Among 11 crystals that contain magnesium, we look for one with an effective electron mass of 0.70 mₑ, within 0.01 mₑ. We calculate candidates one by one with GLLB-SC in GPAW. PBEsol supplies the relaxed structures on which these calculations rest. The next table collects the minimum direct gap for each candidate, as found in earlier calculations.

\begin{tabular}{lrr}
\hline
candidate & structure & minimum direct gap (eV) \\
\hline
MgGeN2 & P3m1 & 1.28 \\
MgS & wurtzite & 6.30 \\
Mg3ZnF8 & Cmmm & 10.09 \\
MgZn5Te3S3 & P3m1 & 1.11 \\
MgCd2HgTe4 & Cm & 1.50 \\
MgCd2S3 & P3m1 & 3.11 \\
Mg3CdS4 & P-43m & 4.90 \\
MgSiN2 & Pna2\_1 & 7.06 \\
MgZnHg2S4 & P3m1 & 1.09 \\
MgGa2GeN4 & I-4 & 3.45 \\
MgCd2HgSe4 & Cm & 1.54 \\
\hline
\end{tabular}

Earlier results for crystals that contain magnesium show that those with a larger minimum direct gap mostly have a larger effective electron mass. We use this to guide the choice.

Our first choice, MgS, yields 0.31 mₑ. Too low. A larger minimum direct gap should help, so we try Mg3ZnF8 (10.09 eV) and get 0.70 mₑ. That value matches the target, 0.70 mₑ, and the search ends after two runs.